Si (diamond), volume per atom. Want 22.9 Å³, within 0.2 Å³. Will scan share of Si replaced by Ge. PBE calculations in CP2K 2026.2. Settings are limited to 0, 12.5, 50, 75 and 100 %. Other values cannot be run.

Run 1, at 0 %, gives 20.4 Å³. Too low at the first run, which sat at the edge of the settings. So we can only go one way. The next run uses 50 %. Result: 22.0 Å³.

From a straight line through the last two results: about 78 %. Nearest setting, 75 %, gives 23.0 Å³. That is within the tolerance. We stop here.